Setting the band gap of AlGaO3 (Cm) through the strain along [001] under uniaxial stress

This section determines, by calculation with PBEsol in VASP, the strain along [001] under uniaxial stress that gives AlGaO3 (Cm) a band gap of 3.08 eV to within 0.01 eV. At settings other than -0.8, 0, +0.8 and +1.6 %, no runs could be done.

A first run is made at 0 %. It gives 3.12 eV. The result exceeds the target, and one run alone does not show which way the setting should change. A second run at +1.6 % gives 3.06 eV. By a linear estimate based on the last two runs, the target lies at about +1.07 %. The next run is therefore at +0.8 %, with the result 3.09 eV. The result therefore agrees with the target of 3.08 eV within the tolerance, and no further run is needed.